Using PBE+D3(BJ) in the unnamed plane-wave code, the pressure was adjusted from run to run to bring the mean nearest-neighbour distance of VPtS4 (P2/m) to 2.3634 Å, within 0.0005 Å. The available settings are limited to 0, 0.5, 1 and 2 GPa.

The first run, at 0 GPa, gives 2.3730 Å.

It is known that pressure usually brings the atoms closer together. As the value at this point was too high, 0.5 GPa was chosen next and returned 2.3704 Å.

The last two runs, joined by a straight line, point to about 1.85 GPa. Taking the nearest available setting, 2 GPa, gives 2.3631 Å.

That lies close enough to 2.3634 Å, and the search stops after three runs.